### Locating the pressure at which ZrTiSi2 (Pmmn) attains a given lattice parameter c

Calculations with PET-OMat-S in UPET are used to locate the pressure at which the lattice parameter c of ZrTiSi2 (Pmmn) reaches 4.6139 Å to within 0.0100 Å. Runs are limited to 0, 4, 8 and 12 GPa, and no intermediate settings are available.

The initial calculation at 0 GPa yields 4.8155 Å. So far the value is too high. It is known that pressure usually shortens the lattice parameters. The search therefore moves to 4 GPa, which gives 4.7393 Å.

A straight line through the last two runs reaches the target at about 10.6 GPa. The nearest available setting is 12 GPa, which gives 4.6073 Å. The result is within the tolerance of the target value, so no further runs are needed.